Candidates are taken from 11 crystals that contain germanium and calculated one by one with the unnamed code at the PBEsol level, until one has a formation energy within 0.03 eV/atom of -0.47 eV/atom.

The table lists the volume per atom of every candidate, taken from earlier calculations.

```
candidate              volume per atom (Å³)
NbGe2 (I4/mmm)                       15.970
Cd2Ge2Sb3P (C2)                      28.485
Ni3RuSi2Ge2 (Pm)                     12.846
GeSbCl (P3m1)                        25.734
YV3Mn3Ge6 (P6mm)                     14.487
Ti2TaPd3Ge3 (Amm2)                   15.320
Zr3Mn3Ir3SiGe2 (Imm2)                14.403
SiGe4Sn5 (R3m)                       28.342
TiPtSiGe (Pmn2_1)                    15.712
ZrHfGe2O8 (Cm)                       12.664
Ge2SnTe2Se (Cm)                      26.246
```

Trend used for selection, valid for crystals that contain germanium: a larger volume per atom usually goes with a higher formation energy, according to earlier results.

ZrHfGe2O8 is calculated first. Result: -2.55 eV/atom. Since the value is below the target, Cd2Ge2Sb3P is chosen for its larger volume per atom (28.485 Å³). Result: 0.04 eV/atom. Linear estimate from the last two results: volume per atom ≈ 25.370 Å³. Nearest remaining candidate: GeSbCl (25.734 Å³), result -0.06 eV/atom. Fitting a straight line to the last two points gives a volume per atom of about 14.455 Å³. YV3Mn3Ge6, at 14.487 Å³, is the nearest match left. It yields -0.43 eV/atom. A straight line through the last two results puts the target at a volume per atom of about 13.271 Å³. Of the candidates left, Ni3RuSi2Ge2 comes nearest, at 12.846 Å³, and it gives -0.48 eV/atom. The result matches -0.47 eV/atom, so this crystal is the one sought. The search ends after five runs.